We want the pressure at which the minimum direct gap of GeTe (R3m) reaches 0.58 eV, within 0.02 eV. PBE calculations in VASP 6.6.1 answer this. Our data set gives results at 0, 1, 2 and 4 GPa only.

We start at 4 GPa. The result is 0.42 eV. With the first run placed at the extreme end of the range and its result too low, the search could only move in one direction. 1 GPa was therefore tried next, giving 0.68 eV. A straight line through the last two runs reaches the target at about 2.2 GPa. The nearest available setting is 2 GPa. It gives 0.59 eV. This lies within the tolerance of the target, so the search ends.

For reference, the table collects all runs in order.

```
pressure (GPa),minimum direct gap (eV)
4,0.42
1,0.68
2,0.59
```